A target longitudinal speed of sound and where to find it among crystals of two elements

Among 11 crystals of two elements, one is sought whose longitudinal speed of sound is 4.69 km/s within 0.05 km/s. Calculations with SevenNet-l3i5 in SevenNet are run on one candidate after another. Here is the volume per atom of each candidate, from earlier calculations.

```
candidate,structure,volume per atom (Å³)
Ni4Pd,C2/m,11.88
FeW3,Fm-3m,15.28
Al2Mo,Cmmm,15.25
Pd3Rh,Cu3Au type,15.15
Nb2W3,R-3m,16.81
Ni2Pd,CdI2 type,12.67
CoCu,WC type,11.43
GaRu,CsCl type,13.98
Li3Ag,P6_3/mmc,16.99
Co5Cu,C2/m,10.98
SrAl2,cubic Laves,23.70
```

We can use a trend seen before in crystals of two elements: a larger volume per atom mostly comes with a lower longitudinal speed of sound. It points to the next candidate.

We start with GaRu and get 4.92 km/s.

That is too high, so next is a crystal with a larger volume per atom. This is Pd3Rh, at 15.15 Å³, and it gives 4.72 km/s.

This is the crystal we were looking for, so the search stops here.